## Finding the share of Ga replaced by Al at which Hf2Ga (I4/mcm) reaches a target volume per atom

The aim is the share of Ga replaced by Al at which Hf2Ga (I4/mcm) has a volume per atom of 19.84 Å³, to within 0.03 Å³. Calculations use PBE in VASP 6.6.1. Only the settings 0, 25, 50, 75 and 100 % are available for calculation, and no values in between can be run.

The search begins at 75 %, with a result of 20.24 Å³. That lies above the target. To find the direction, a second run is made at 50 %, and it gives 20.08 Å³. Right direction, too small a step. The next run, at 25 %, gives 19.95 Å³. Drawing a straight line through the last two results puts the target near 4 %. The run at 0 %, the nearest setting, gives 19.82 Å³. This is within the tolerance. The search is complete after four runs.

The table below lists every run described above, in the order in which they were made.

```
share replaced (%)  volume per atom (Å³)
75                                 20.24
50                                 20.08
25                                 19.95
0                                  19.82
```